Selecting among crystals of space group C2/c by band gap

Which of 9 crystals of space group C2/c has a band gap of 2.041 eV, within 0.100 eV? The band gap is calculated for one candidate at a time with PBE in GPAW. For each candidate, the mean atomic mass is known in advance, as listed below.

```
candidate,mean atomic mass (u)
MgZnGe2O6,33.1
TaAgO3,67.4
Fe4B3,36.5
NiH2SeO5,24.4
SiGe2SnO8,35.0
Ta2NbC3,81.8
TaNbW2,160.4
MgTiO3,24.0
Li5HfP3,34.0
```

Among crystals of space group C2/c, a higher mean atomic mass has in earlier results mostly gone together with a smaller band gap. The search draws on this tendency.

The first candidate is MgTiO3. Its band gap comes out as 3.945 eV. Since the value is too high, the next candidate should have a higher mean atomic mass. For TaAgO3 (67.4 u), the result is 2.041 eV. With this result the target is met within the tolerance. This crystal is the answer, and the search took two runs.